**GeSnO4 (Cmmm): finding the biaxial strain in the (010) plane that gives a chosen mean nearest-neighbour distance**

This section determines the biaxial strain in the (010) plane at which GeSnO4 (Cmmm) attains a mean nearest-neighbour distance of 1.8887 Å, with a tolerance of 0.0040 Å. All runs use rigid-ion Morse in LAMMPS 22 Jul 2025. The available runs are limited to -3, -1.5, 0, +1.5 and +3 %.

The search starts at 0 %, where the value is 1.9142 Å. The current value is too high. Since stretching a crystal usually moves its atoms apart, the setting should move accordingly. The next run uses -1.5 %. Its value is 1.8902 Å. The tolerance is satisfied. The search therefore ends.